**Searching films with (010) faces for a wanted electron affinity**

We search 12 films with (010) faces for an electron affinity of 4.49 eV, allowing 0.07 eV either way. One candidate at a time, the electron affinity is calculated with PBE in CP2K. All calculations start from crystal structures relaxed with PBEsol. For each candidate, the band gap is already known from earlier calculations. The values are collected in the following table.

\begin{tabular}{lrrr}
\hline
candidate & crystal structure & film & band gap (eV) \\
\hline
Al2In3SbP4(010) & Cm & 8.2 Å & 1.293 \\
Mg3ZnO4(010) & C2/m & 6.0 Å & 1.465 \\
SrCaSn(010) & Pnma & 10.3 Å & 0.265 \\
Si3Ge2Sn(010) & Imm2 & 8.1 Å, H-capped & 0.887 \\
Mg2CdO3(010) & Immm & 4.4 Å & 1.801 \\
Ca2SnO4(010) & Pbam & 4.8 Å & 2.470 \\
ScGe2SbTe5(010) & Cm & 8.9 Å & 0.252 \\
SiGe(010) & Ama2 & 22.2 Å, H-capped & 0.701 \\
Al6Sb3As2P(010) & Cm & 18.7 Å & 0.450 \\
Si3Sn(010) & Fmm2 & 14.4 Å, H-capped & 0.563 \\
GeSnTe2(010) & Cm & 4.3 Å & 0.526 \\
Sc3In2N5(010) & Immm & 4.6 Å & 1.154 \\
\hline
\end{tabular}

For films with (010) faces, earlier results point to an opposite trend: a larger band gap mostly means a smaller electron affinity. That trend guides our choice.

We begin with GeSnTe2(010), which gives 3.95 eV. That is too low, so next we take a crystal with a smaller band gap: ScGe2SbTe5(010), whose band gap is 0.252 eV. It gives 4.45 eV. So this crystal is the one we were searching for, and we can stop here.